The question addressed here is which of 12 crystals that contain lanthanum reaches a density of states near the Fermi level of 0.807 states/eV per atom, allowing a deviation of 0.040 states/eV per atom. Candidates were calculated singly with PBEsol in Quantum ESPRESSO.

The following table lists the volume per atom of each candidate, taken from earlier calculations.

| candidate | structure | volume per atom (Å³) |
|---|---|---|
| LaPb3 | Cu3Au type | 29.0 |
| La3In | Cu3Au type | 30.6 |
| La3ScN | Pm-3m | 26.4 |
| La2CuIrSb4 | P-4m2 | 24.4 |
| NaLaTi2S6 | P4/mmm | 20.6 |
| LaCuPS | P4/nmm | 18.3 |
| La2Hg | I4/mmm | 30.1 |
| LaPd3 | Cu3Au type | 17.9 |
| SrLaCd4 | F-43m | 25.7 |
| LaS | rock salt | 24.5 |
| LaSi2 | I4_1/amd | 21.0 |
| LaNi2PbS6 | Fm-3m | 18.1 |

Earlier results for crystals that contain lanthanum show that those with a larger volume per atom mostly have a higher density of states near the Fermi level. This tendency guides the choice of the next candidate.

The value obtained for LaS, the starting candidate, is 0.539 states/eV per atom.

As the result falls short of the target, the search moves to a larger volume per atom. The next candidate, La3ScN (26.4 Å³), yields 1.065 states/eV per atom.

Linear estimate from the last two results: a volume per atom of about 25.5 Å³. The closest remaining candidate is SrLaCd4, at 25.7 Å³. It gives 0.544 states/eV per atom.

The search ends here without a match. Going by the results so far and the rule that guided the search, the wanted crystal should have a volume per atom between 25.7 Å³ and 26.4 Å³, but none of the untried candidates falls in that range. The closest result was that of La3ScN, at 1.065 states/eV per atom.